For AlGa3As2P2 (Pm), we look for the share of Ga replaced by In at which the lattice parameter b comes to 4.17 Å, within 0.02 Å. Each run is a calculation with PBE in Quantum ESPRESSO. Calculations are available only at the following settings: 0, 33.3, 66.7 and 100 %.

Our starting point is 66.7 %, which gives 4.11 Å. Too low, then. One result alone does not show the direction, so the next run is at 0 %. The result is 3.96 Å. From a straight line through the two most recent results, the target lies at about 93 %. So the next run is at 100 %, the nearest available setting. It gives 4.20 Å. The results for 66.7 % and 100 % enclose the target of 4.17 Å. These two settings are neighbours, so there is nothing in between to try, and neither result lies within the tolerance. The closest result is the one for 100 %, namely 4.20 Å. On a straight line between the two, the target corresponds to roughly 89 %.

The table below lists all of these runs in the order in which they were made.

| share replaced (%) | b (Å) |
|---|---|
| 66.7 | 4.11 |
| 0 | 3.96 |
| 100 | 4.20 |